Calculations with PBE in GPAW 26.7.0 are used to identify which of 14 crystals with the rock-salt structure has a Debye temperature of 1134.77 K, to within 30.00 K. They are done one candidate at a time.

The mean nearest-neighbour distance of each candidate is known from earlier calculations and is listed in the following table.

```json
[
  {"candidate": "PbS", "mean nearest-neighbour distance (Å)": 3.00},
  {"candidate": "HfC", "mean nearest-neighbour distance (Å)": 2.33},
  {"candidate": "SrSe", "mean nearest-neighbour distance (Å)": 3.15},
  {"candidate": "CdO", "mean nearest-neighbour distance (Å)": 2.38},
  {"candidate": "SiC", "mean nearest-neighbour distance (Å)": 2.03},
  {"candidate": "MoC", "mean nearest-neighbour distance (Å)": 2.18},
  {"candidate": "LaSe", "mean nearest-neighbour distance (Å)": 3.05},
  {"candidate": "KCl", "mean nearest-neighbour distance (Å)": 3.18},
  {"candidate": "ScP", "mean nearest-neighbour distance (Å)": 2.66},
  {"candidate": "SrS", "mean nearest-neighbour distance (Å)": 3.03},
  {"candidate": "SnSb", "mean nearest-neighbour distance (Å)": 3.09},
  {"candidate": "LaAs", "mean nearest-neighbour distance (Å)": 3.10},
  {"candidate": "TlCl", "mean nearest-neighbour distance (Å)": 3.26},
  {"candidate": "TiC", "mean nearest-neighbour distance (Å)": 2.17}
]
```

Earlier results for crystals with the rock-salt structure show that those with a larger mean nearest-neighbour distance mostly have a lower Debye temperature. This guides the choice of the next candidate. The calculation for TlCl, the first candidate, yields 113.05 K. This is too low, so a crystal with a smaller mean nearest-neighbour distance is chosen next: SiC, with a mean nearest-neighbour distance of 2.03 Å. It gives 1139.59 K. This agrees with the target of 1134.77 K within the tolerance, which identifies the crystal sought after two runs.